A search over crystals of space group Fm-3m that contain oxygen for a given lattice parameter a

The task is to find, among 12 crystals of space group Fm-3m that contain oxygen, a crystal with a lattice parameter a of 7.995 Å, within 0.020 Å. Candidates are calculated one after another with SevenNet-0+D3(BJ) in SevenNet.

The mean atomic mass is already known for each candidate and is listed below.

```
candidate	mean atomic mass (u)
TiSnPb2O6	67.7
Ba2TiSnO6	53.7
BaSrZr2O6	50.3
NaTi2BiO6	42.4
Ba2TaAlO6	57.9
Ba2TaBiO6	76.1
Ba2ScNbO6	50.9
Ba2HfTiO6	59.7
K2TaNbO6	44.8
Sr2TiSnO6	43.8
Sr2ZrSnO6	48.1
Sr2ZrPbO6	57.0
```

The choice is guided by earlier results for crystals of space group Fm-3m that contain oxygen, which show that those with a higher mean atomic mass mostly have a larger lattice parameter a.

Starting with K2TaNbO6, the lattice parameter a is found to be 8.043 Å. Too high. We move to a lower mean atomic mass and take NaTi2BiO6, whose mean atomic mass is 42.4 u. The result is 7.729 Å. From the last two results, a linear estimate places the target near a mean atomic mass of 44.4 u. Sr2TiSnO6, with 43.8 u, is the nearest candidate left and gives 8.006 Å. This agrees with the target of 7.995 Å within the tolerance, which identifies the crystal sought after three runs.